## Tuning the mean nearest-neighbour distance of Cs2AgSbCl6 (Fm-3m) through the shear strain between [110] and [001]

Which shear strain between [110] and [001] brings the mean nearest-neighbour distance of Cs2AgSbCl6 (Fm-3m) to 2.8559 Å, give or take 0.0007 Å? Runs with PBEsol in Quantum ESPRESSO 7.5 settle it. The available runs cover 0, +1.8, +3.6 and +5.4 % and nothing in between.

We start at 0 % and obtain 2.8608 Å. An extreme setting was tried first, and the result was too high. The settings on the far side of it do not exist, so the search turns to +3.6 %. This run gives 2.8512 Å. A straight line through the last two runs reaches the target at about +1.8 %. The nearest available setting is +1.8 %, which gives 2.8559 Å. The value meets the target of 2.8559 Å within the tolerance. The search is complete after three runs.